**Crystals that contain titanium: screening by formation energy**

This record asks which of 12 crystals that contain titanium has a formation energy of -2.710 eV/atom, to within 0.100 eV/atom. The formation energy is calculated for one candidate at a time with LAK in VASP. Earlier calculations give the following values of mean nearest-neighbour distance for the candidates:

| candidate | mean nearest-neighbour distance (Å) |
|---|---|
| HfTi2Pb3O9 (P4mm) | 2.050 |
| HfTiSn2O8 (C2/m) | 2.021 |
| PbTiO3 (cubic perovskite) | 2.150 |
| LiLaHfTiO6 (F-43m) | 2.134 |
| TiTa2Mo3 (P4/mmm) | 2.807 |
| BaCaTi2O6 (Cmcm) | 2.115 |
| ZrTiSi4 (Amm2) | 2.535 |
| SrTi2PbO6 (P4/mmm) | 2.136 |
| Ti2Ta2NbC5 (Imm2) | 2.209 |
| TiPtSiGe (Pm) | 2.556 |
| TiAl2Pt (P4/mmm) | 2.704 |
| TiVCN (P4/mmm) | 2.107 |

Earlier work on crystals that contain titanium suggests that their mean nearest-neighbour distances and formation energies mostly rise together, a larger mean nearest-neighbour distance going with a higher formation energy. That guided the selection here.

Ti2Ta2NbC5 is calculated first and gives -0.790 eV/atom. As the result exceeds the target, the next candidate has a smaller mean nearest-neighbour distance. HfTiSn2O8 (2.021 Å) yields -2.828 eV/atom. Taking the last two results as points on a straight line places the target at a mean nearest-neighbour distance near 2.032 Å. With 2.050 Å, HfTi2Pb3O9 is the nearest remaining candidate. It gives -2.758 eV/atom. HfTi2Pb3O9 gives -2.758 eV/atom and so meets the target. In all, three runs were needed.